Finding the pressure that gives GeTe (R3m) a desired transverse speed of sound

We want to find the pressure at which GeTe (R3m) has a transverse speed of sound of 2.44 km/s, to within 0.02 km/s, using PBEsol calculations in VASP 6.6.1. Calculations are available only at the following settings: 0, 1.5, 3 and 4.5 GPa.

Starting at 0 GPa, the result is 2.28 km/s. The opening run was placed at the edge of the range of settings. Its result fell short of the target, which leaves only the settings on one side to explore. Moving to 3 GPa gives 2.56 km/s. A linear estimate from the last two points puts the target near 1.7 GPa, so we run at 1.5 GPa, the closest setting, and obtain 2.44 km/s. The result lies within the tolerance of the target value, so no further runs are needed.